The task is to pick, from 11 films that contain molybdenum, a crystal with a surface energy of 3.162 J/m² within 0.080 J/m². We calculate the surface energy with r2SCAN in the unnamed code, one candidate at a time. We begin from the mean nearest-neighbour distance of each candidate, known from earlier calculations and shown in the table below.

| candidate | crystal structure | film | mean nearest-neighbour distance (Å) |
|---|---|---|---|
| NiMoO4(110) | Cmcm | 4.7 Å | 1.8292 |
| NaMoO2(11-20) | R-3m | 4.2 Å | 2.1066 |
| TiMo6(110) | C2/m | 8.6 Å | 2.5778 |
| Ru3Mo(0001) | P6_3/mmc | 8.6 Å | 2.5430 |
| W2MoSi6(001) | C222 | 13.2 Å | 2.4972 |
| WMo2C3(11-20) | P-6m2 | 7.2 Å | 2.1131 |
| WMoN2(110) | Pmm2 | 9.1 Å | 2.0945 |
| TaWMo2(010) | Cmm2 | 6.8 Å | 2.7105 |
| MoP(11-20) | WC type | 11.2 Å | 2.4188 |
| W4Mo3(110) | I4/mmm | 8.9 Å | 2.6666 |
| TiMoC2(11-20) | P-6m2 | 3.6 Å | 1.9870 |

For films that contain molybdenum, a larger mean nearest-neighbour distance mostly goes with a higher surface energy, as earlier results show. We use this to choose among the candidates.

For MoP(11-20), the first candidate, the result is 2.580 J/m². That falls short, so a crystal with a larger mean nearest-neighbour distance is next. For TiMo6(110), with a mean nearest-neighbour distance of 2.5778 Å, we find 3.212 J/m². That settles the search: this crystal is the one that was looked for.